**Search among crystals that contain iron for a given net spin moment per atom**

The question is which of 14 crystals that contain iron has a net spin moment per atom of 1.600 μB, within 0.080 μB. I calculate the net spin moment per atom with PBEsol in GPAW, one candidate at a time. The candidates and their volumes per atom, taken from earlier calculations, are listed below.

| candidate | volume per atom (Å³) |
|---|---|
| Mn2FeO3 (P-3m1) | 10.1 |
| Fe2CoMo3B3 (Amm2) | 10.1 |
| FeSiGe (Ima2) | 13.0 |
| FeSbO3 (P4mm) | 12.8 |
| Fe3C4 (Fd-3m) | 9.2 |
| KFeSe2 (C2/c) | 25.7 |
| Fe4Co3Ni (P4/mmm) | 11.1 |
| Fe4Ni (C2/m) | 11.1 |
| MnFe3Co2 (P-3m1) | 11.0 |
| Fe2NiPt (Cmmm) | 12.3 |
| KFeTe2 (C2/c) | 30.6 |
| AlFe3Si (Pm-3m) | 14.3 |
| FePt (R-3m) | 13.6 |
| Fe3Co2Pd (P4/mmm) | 11.8 |

Earlier results for crystals that contain iron show that those with a larger volume per atom mostly have a smaller net spin moment per atom. This relation guides the choice among the candidates. I began with Mn2FeO3. Its net spin moment per atom comes out as 2.122 μB. That is too high, so the next candidate should have a larger volume per atom. I chose FePt, whose volume per atom is 13.6 Å³. It gives 1.578 μB. That matches the target of 1.600 μB, and the search ends after two runs.